### Screening crystals that contain tin for a target maximum zone-centre phonon frequency without LO shift

Which crystal should we pick? The candidates are 14 crystals that contain tin. The goal is a maximum zone-centre phonon frequency without LO shift of 646.7 cm⁻¹, within 20.0 cm⁻¹. We compute the maximum zone-centre phonon frequency without LO shift of each candidate separately, with PET-OMat-S in UPET 0.3.1.

We already know the bulk modulus of every candidate from earlier calculations. Here they are.

```
candidate   structure  bulk modulus (GPa)
FeCu5Sn6          R-3                66.3
Cd4SnSe3S2       R-3m                59.6
Si3GeSnC3          Pm               131.9
CuPd3Sn4        P-3m1                88.6
Zr3Sn3N8         R-3m               171.7
Ge7Sn8C         F-43m                49.5
Si3Sn4Pb         Pmm2                43.8
Hf6SiSnB          P-6               127.1
Si3Sn2C5         P3m1               162.9
CdSnTeS        P4/mmm                47.8
Si7Ge4Sn           Cm                71.6
Si7Sn           P-43m                78.3
Ti3SnC4         P-43m               143.9
ZnSnTe2          R-3m                44.2
```

We can use a trend seen in crystals that contain tin. Those with a higher bulk modulus mostly have a higher maximum zone-centre phonon frequency without LO shift.

First up: Zr3Sn3N8. We get a maximum zone-centre phonon frequency without LO shift of 749.2 cm⁻¹.

Too high, so the next pick has a lower bulk modulus. That is Ti3SnC4, at 143.9 GPa, and it comes out at 660.2 cm⁻¹.

This crystal meets the target, 646.7 cm⁻¹, and we stop after two runs.